Target: minimum direct gap of 1.78 eV, tolerance 0.09 eV. Candidates: 14 crystals that contain selenium. Method: PBEsol. Program: VASP. Calculations are made one candidate at a time.

The candidates and their formation energy, as obtained in earlier calculations:

| candidate | formation energy (eV/atom) |
|---|---|
| Zn6Te2SeS3 (Pmm2) | -0.61 |
| Ca2TeSe (R-3m) | -1.83 |
| Cd5PbSe3S3 (P3m1) | -0.52 |
| Cd4TeSe3 (Pmm2) | -0.51 |
| Zn3CdSe4 (P3m1) | -0.62 |
| Li4H4SeSO10 (P1) | -1.57 |
| Ge4PbTe3Se2 (Cm) | -0.18 |
| Al3GaSe6 (R3) | -0.71 |
| RbBiSe2 (R-3m) | -0.78 |
| In2CdSe4 (P-42m) | -0.53 |
| Zn2Cd2Te2SeS (P3m1) | -0.50 |
| Mg2CdSeS2 (Cmc2_1) | -1.11 |
| Zn7Se2S5 (R3m) | -0.76 |
| ZnH4SeN2 (P2_1) | -0.34 |

Earlier results for crystals that contain selenium show that those with a higher formation energy mostly have a smaller minimum direct gap. This guides the choice of candidates.

Candidate 1: Zn6Te2SeS3. Calculated minimum direct gap: 1.08 eV.

Below target. Selecting a lower formation energy: Mg2CdSeS2, formation energy -1.11 eV/atom, result 2.28 eV.

Linear estimate: target at formation energy ≈ -0.90 eV/atom. Nearest remaining candidate: RbBiSe2, formation energy -0.78 eV/atom. Result: 1.43 eV.

Outcome: no match. Expected range of formation energy, derived from the results so far and the search rule: -1.11 eV/atom to -0.78 eV/atom. Untried candidates within this range: none. Closest computed value: 1.43 eV, for RbBiSe2. Runs performed: three runs.